I looked for a crystal among 10 crystals that contain antimony with a density of 6.3 g/cm³ within 0.1 g/cm³, calculating one candidate at a time with vdW-DF3-opt1 in Quantum ESPRESSO.

The mean atomic mass of each candidate is already known and is listed below.

```
candidate	mean atomic mass (u)
GeSb2Se4 (I-4m2)	90.29
GaIn6Sb7 (R3)	115.07
BiSbTeSe2 (Cm)	123.26
Ag3SbO4 (P-43n)	63.67
GeSb2S4 (I-4m2)	63.48
Cu3SbSe4 (I-42m)	78.54
GeSb2Te4 (I-4m2)	118.08
Sb2Se3 (P-3m1)	96.09
Sb2TeSe2 (R3m)	105.81
Mg2SbN3 (Cmc2_1)	35.40
```

Earlier results for crystals that contain antimony point to a rule that holds for most of them: a higher mean atomic mass goes with a higher density. The candidates were picked on that basis.

1. Cu3SbSe4 comes first. The calculation gives 5.8 g/cm³.
2. Since the value is too low, the next choice is Sb2Se3, whose mean atomic mass is higher at 96.09 u. The result is 5.8 g/cm³.
3. The result is below the target, so I took GaIn6Sb7, with a higher mean atomic mass of 115.07 u. It gives 5.6 g/cm³.
4. Against the rule of thumb, GaIn6Sb7 moved the value away from the target. The mean atomic mass evidently does not decide alone. I continued from there. Since the value is too low, the next choice is BiSbTeSe2, whose mean atomic mass is higher at 123.26 u. The result is 7.0 g/cm³.
5. A linear estimate through the last two results puts the mean atomic mass at about 119.16 u. The nearest remaining crystal, GeSb2Te4 at 118.08 u, gives 6.3 g/cm³.

That meets the target of 6.3 g/cm³, and the search stops after five runs.